## Biaxial strain in the (001) plane as a means of adjusting the strain normal to the plane of Cu3AgBr4 (P-43m)

Calculations with PBE in GPAW 26.7.0 were used to find the biaxial strain in the (001) plane at which Cu3AgBr4 (P-43m) has a strain normal to the plane of -2.17 %, within 0.30 %. The accessible settings are restricted to -2, -1, +1 and +2 %.

At +1 %, the first calculation gave -1.55 %.

So far the result is too high. It is known that a crystal that is stretched in a plane usually gets thinner across it. The search therefore moves to +2 %. There the value is -3.12 %. The search ends without a suitable setting. The neighbouring settings +1 % and +2 % bracket the target of -2.17 %. Both results lie outside the tolerance. The nearer result is -1.55 %, obtained at +1 %. Linear interpolation places the target at about +1.4 %.